**Which of the crystals of space group R-3m that contain fluorine meets a target minimum direct gap?**

Which of 14 crystals of space group R-3m that contain fluorine has a minimum direct gap of 7.8 eV, within 0.4 eV? To answer this, the minimum direct gap is calculated candidate by candidate at the GLLB-SC level using GPAW 26.7.0. Prior to these calculations, all structures were relaxed using PBEsol.

The candidates and their known values of the mean atomic mass are given in the following table.

```
candidate   mean atomic mass (u)
PtGeF6                        48
BaZnCl2F2                     52
BaZnF4                        46
BaCdF4                        54
CdPtF6                        53
TlPF6                         44
AlGaAu6F12                    75
SrCaF4                        34
BaCdCl2F2                     60
CaCdF4                        38
ZnPtF6                        47
BaCaF4                        42
SrMgF4                        31
HgPtF6                        64
```

Earlier results for crystals of space group R-3m that contain fluorine indicate that those with a higher mean atomic mass mostly have a smaller minimum direct gap, and this trend guides the choice of candidates.

We begin with BaCdCl2F2, for which the minimum direct gap is 6.8 eV. With the value too low, a lower mean atomic mass is sought, and BaCdF4 (54 u) is selected. It returns 8.0 eV. As this matches the target within the tolerance, the crystal sought has been found and the search terminates.